# Finding a crystal with a chosen density among crystals that contain oxygen

We have 13 crystals that contain oxygen and want one whose density is 4.0 g/cm³, give or take 0.1 g/cm³. We calculate the density for one candidate after another with WC in SIESTA.

For each candidate, the mean atomic mass is already known. Here it is:

```json
[
  {"candidate": "Sr2TiSnO6 (P4/mmm)", "mean atomic mass (u)": 44},
  {"candidate": "KNbO3 (R3m)", "mean atomic mass (u)": 36},
  {"candidate": "SrCaZr2O6 (I-42m)", "mean atomic mass (u)": 41},
  {"candidate": "HfSi2O6 (C222)", "mean atomic mass (u)": 37},
  {"candidate": "Y2Si3N4O3 (P-42_1m)", "mean atomic mass (u)": 31},
  {"candidate": "NbRuO4 (Cmmm)", "mean atomic mass (u)": 43},
  {"candidate": "ZrHf2NbO8 (Pmm2)", "mean atomic mass (u)": 56},
  {"candidate": "NbPO5 (P4/nmm)", "mean atomic mass (u)": 29},
  {"candidate": "MgO (zinc blende)", "mean atomic mass (u)": 20},
  {"candidate": "Y2SiGeO7 (Cm)", "mean atomic mass (u)": 36},
  {"candidate": "ZrHf2TiO8 (Immm)", "mean atomic mass (u)": 52},
  {"candidate": "ScInCu2O4 (P-3m1)", "mean atomic mass (u)": 44},
  {"candidate": "Ba2NbFeO6 (P4/mmm)", "mean atomic mass (u)": 52}
]
```

For crystals that contain oxygen, earlier results tell us something useful: when the mean atomic mass is higher, the density is mostly higher too. So we let the mean atomic mass steer the search.

We start with SrCaZr2O6, and its density comes out at 5.0 g/cm³. Too high. We move to a lower mean atomic mass and take KNbO3, whose mean atomic mass is 36 u. It gives 4.7 g/cm³. If we draw a straight line through the last two points, the target sits near a mean atomic mass of 24 u. The closest remaining candidate is MgO, at 20 u, and it gives 2.7 g/cm³. The result is below the target, so we go for a higher mean atomic mass. With NbPO5, at 29 u, we get 4.0 g/cm³. That matches what we want, so this crystal is our answer.